The aim is to find the share of S replaced by Se at which LiS (P6_3/mmc) reaches a lattice parameter a of 3.9811 Å, to within 0.0100 Å. We use r2SCAN+rVV10 calculations, run in VASP. Calculations are only available at the following settings: 0, 25, 50, 75 and 100 %.

To begin with, we calculate at 100 % and get 4.1704 Å.

A first run at the outermost setting gave a value that was too high. The only way to go from there is toward the other end, so we tried 75 % next and got 4.1177 Å.

Drawing a straight line through the last two results puts the target at about 10 %. We run at 0 %, the closest setting available, and get 3.9501 Å.

A linear estimate based on the last two runs gives about 14 %. The closest available choice is 25 %, which yields 4.0073 Å.

This one does not resolve. The target, 3.9811 Å, falls between the results for the neighbouring settings 0 % and 25 %, and both are outside the tolerance. 25 % is the closer of the two, giving 4.0073 Å. A straight-line estimate places the target at about 14 %.